### A search over the pressure for a target lattice parameter c of PtSn2Se6 (P-3m1)

The target is a lattice parameter c of 16.1673 Å for PtSn2Se6 (P-3m1), with a tolerance of 0.0800 Å. The setting to be varied is the pressure. All runs use rev-vdW-DF2 in CP2K. The choice of setting is limited. A run can be made at 0, 1.5, 3, 4.5 and 6 GPa only.

The first run, at 6 GPa, gives 15.6356 Å. The current value is too low. We recall that pressure usually shortens the lattice parameters. This points to 3 GPa as the next setting, and the calculation gives 16.2187 Å.

This is within the tolerance. No further run is needed. If we interpolate between the runs, exactly 16.1673 Å corresponds to about 3.26 GPa.